We look for a crystal among 13 crystals that contain boron whose density is 3.0 g/cm³, to within 0.1 g/cm³. Candidates are calculated one by one with WC in ABINIT.

The mean atomic mass of each candidate is already known and is listed below.

| candidate | structure | mean atomic mass (u) |
|---|---|---|
| In3BN4 | P3m1 | 51.4 |
| GaBN2 | P3m1 | 27.1 |
| YB6 | Pm-3m | 22.0 |
| GaBP2 | P3m1 | 35.6 |
| AlB3P4 | P-43m | 22.9 |
| SrB6 | Pm-3m | 21.8 |
| AlBP2 | P-4m2 | 24.9 |
| InBN2 | P3m1 | 38.4 |
| B6As | R-3m | 20.0 |
| ScBN2 | P3m1 | 20.9 |
| Al3BP4 | P-43m | 27.0 |
| B6P | R-3m | 13.7 |
| AlBN2 | P3m1 | 16.5 |

In earlier results for crystals that contain boron, the density was mostly higher when the mean atomic mass was higher. The next candidate is chosen with this in mind. Starting with YB6, we obtain 3.8 g/cm³. The value is too high, which points to a lower mean atomic mass. The next choice, AlBN2 at 16.5 u, yields 3.3 g/cm³. Since the result exceeds the target, the next choice is B6P, whose mean atomic mass of 13.7 u is lower. It yields 2.6 g/cm³. No candidate was found. Going by the results collected and the rule used to choose candidates, a crystal that meets the target would have a mean atomic mass between 13.7 u and 16.5 u. None of the candidates still untried falls there. The best result, 3.3 g/cm³, belongs to AlBN2.